### Finding the biaxial strain in the (0001) plane that gives Na2LiBr2Cl (P3m1) a desired density

We want to find the biaxial strain in the (0001) plane at which Na2LiBr2Cl (P3m1) has a density of 2.92 g/cm³, to within 0.01 g/cm³, using PBE calculations in VASP. Calculations are available only at the following settings: -3, -2, -1 and 0 %.

The search opens with a run at -2 %, which gives 2.96 g/cm³.
With the result too high, we can rely on a simple physical fact: stretching a crystal usually lowers its density. The setting that this suggests next is 0 %, and it gives 2.88 g/cm³.
A straight line through the last two runs reaches the target at about -1.0 %. The nearest available setting is -1 %, which gives 2.92 g/cm³.
That is close enough to the target of 2.92 g/cm³, and the search stops.